Finding a given mean nearest-neighbour distance among crystals that contain hafnium

A mean nearest-neighbour distance of 1.86 Å, within 0.03 Å, is sought among 10 crystals that contain hafnium. The mean nearest-neighbour distance of each candidate is obtained separately from an optB88-vdW calculation in CP2K. The mean atomic mass of every candidate is already known and is listed below.

```
candidate          mean atomic mass (u)
HfNbSiC (R3m)                     77.87
ZrHfSn2O8 (Pmmm)                  52.93
Hf2Si3C5 (R3m)                    50.13
Hf2TiSiO8 (I-4m2)                 46.74
ZrHf2Se2S4 (Cm)                   81.60
HfS2 (fluorite)                   80.87
HfSe2 (CdI2 type)                112.14
Hf2SnC (P6_3/mmc)                121.93
HfTeSe (C2/m)                    128.35
Hf4TeSe7 (Cm)                    116.20
```

The choice is guided by earlier results for crystals that contain hafnium, in which the mean atomic mass and the mean nearest-neighbour distance mostly rise together.

1. The search opens with ZrHfSn2O8, for which the result is 2.09 Å.
2. As the result is too high, the search moves to a lower mean atomic mass and takes Hf2TiSiO8 (46.74 u), which comes out at 1.78 Å.
3. The last two results, taken on a straight line, point to a mean atomic mass of about 48.34 u, so Hf2Si3C5 is chosen, whose mean atomic mass of 50.13 u is closest among those left. It gives 1.86 Å.

The value is close enough to the target of 1.86 Å, so the search ends with this crystal.